The task is to pick out, among 15 crystals of space group I-42d, one with an elastic constant C44 of 95.3 GPa, within 2.0 GPa. Each candidate is calculated in turn with r2SCAN in VASP 6.6.1.

Each candidate's mean nearest-neighbour distance has been calculated before, and those values are collected below.

```
candidate  mean nearest-neighbour distance (Å)
Cd2TeSe                                   2.71
CdSiSb2                                   2.65
MgTiN2                                    1.97
CdSiAs2                                   2.44
Mg2TeS                                    2.55
CdSiP2                                    2.33
MgGeAs2                                   2.48
AlInAs2                                   2.50
BeSnAs2                                   2.36
GeS2                                      2.23
AgGaS2                                    2.35
AlAuTe2                                   2.67
Be2TeSe                                   2.30
AgInTe2                                   2.80
Ga2SiSe                                   2.43
```

Among crystals of space group I-42d, the mean nearest-neighbour distance and the elastic constant C44 tend to move in opposite directions in earlier results, so a larger mean nearest-neighbour distance points to a lower elastic constant C44. This helps decide where to look.

First in line is GeS2, with a calculated elastic constant C44 of 28.8 GPa.

Being too low, the result points towards a smaller mean nearest-neighbour distance, so MgTiN2 is tried next. Its mean nearest-neighbour distance is 1.97 Å, and it yields 95.0 GPa.

With that, the target of 95.3 GPa is met within the tolerance, and the search has found its crystal after two runs.